# Which of the crystals that contain oxygen has the wanted band gap

The task: among 9 crystals that contain oxygen, find one with a band gap of 1.1 eV, give or take 0.1 eV. Each candidate is calculated separately with PBEsol, using SIESTA 5.4.2. From earlier calculations we already know the formation energy of every candidate:

| candidate | structure | formation energy (eV/atom) |
|---|---|---|
| Hf2Cd3SnO9 | P3m1 | −1.9987 |
| ZnGa2GeO6 | I4/m | −1.2725 |
| LaLuTaNbO8 | P2 | −3.3281 |
| Sr2TiSnO6 | Fm-3m | −2.9422 |
| LuGaO3 | Imm2 | −2.7214 |
| NbInO4 | Cmmm | −2.3686 |
| Y4O | Pm-3m | −1.2246 |
| Nb2SeCO2 | P2_1 | −1.1595 |
| Ba2NiWO6 | Fm-3m | −2.5229 |

Among crystals that contain oxygen, a higher formation energy has mostly gone with a smaller band gap in earlier results, which tells us where to look.

We start with Nb2SeCO2, which gives 0.0 eV. Since the result is too low, Hf2Cd3SnO9 comes next. Its formation energy of −1.9987 eV/atom is lower. The calculation gives 0.2 eV. Being below the target, the result points to a lower formation energy. For Ba2NiWO6 (formation energy −2.5229 eV/atom), the calculation gave 0.9 eV. The last two results define a straight line that meets the target at a formation energy of around −2.6727 eV/atom. The nearest remaining crystal is LuGaO3 (−2.7214 eV/atom), which gives 3.0 eV. At this point the exercise has a clear outcome. Following the rule, the wanted crystal should have a formation energy from −2.7214 eV/atom to −2.5229 eV/atom, but no untried candidate lies in that interval. Of the crystals we did compute, Ba2NiWO6 came nearest, with 0.9 eV. In all, the search took four runs.